Screening crystals that contain gallium for a target longitudinal speed of sound

To find which of 11 crystals that contain gallium reaches a longitudinal speed of sound of 4.23 km/s (within 0.10 km/s), candidates were run one by one with PET-OMAD-S+D3(BJ) in UPET 0.3.1.

Known values of the volume per atom, from earlier calculations, are as follows.

| candidate | volume per atom (Å³) |
|---|---|
| AlGaIn2Sb4 (R3m) | 30.53 |
| Ga2InSb3 (P3m1) | 29.43 |
| GaInSb2 (Ima2) | 30.37 |
| LiGaSeS (P2/c) | 16.73 |
| Ga6SbAsP4 (Cm) | 21.06 |
| Zn3GaBN4 (Cc) | 12.04 |
| Y2Sc4GaInN8 (Pm) | 11.59 |
| ScGa2In3N6 (C2/m) | 11.07 |
| Ga2In3As5 (Imm2) | 25.11 |
| ScGa2In3As6 (Cm) | 25.42 |
| AlGaIn4N6 (P3m1) | 13.70 |

As earlier results for crystals that contain gallium show, a larger volume per atom usually means a lower longitudinal speed of sound. Candidates are chosen with this in mind. Starting with AlGaIn2Sb4 gives a longitudinal speed of sound of 3.75 km/s. Next, ScGa2In3As6, picked for its smaller volume per atom of 25.42 Å³ because the last value was too low. It returns 4.00 km/s. From the last two results, a linear estimate calls for a volume per atom of roughly 20.72 Å³. Next is Ga6SbAsP4, with 21.06 Å³, returning 5.21 km/s. Linear estimate from the last two results: a volume per atom of about 24.59 Å³. The closest candidate left is Ga2In3As5, at 25.11 Å³, which yields 4.20 km/s. The crystal meets the requirement, so no further candidates are checked. Total: four runs.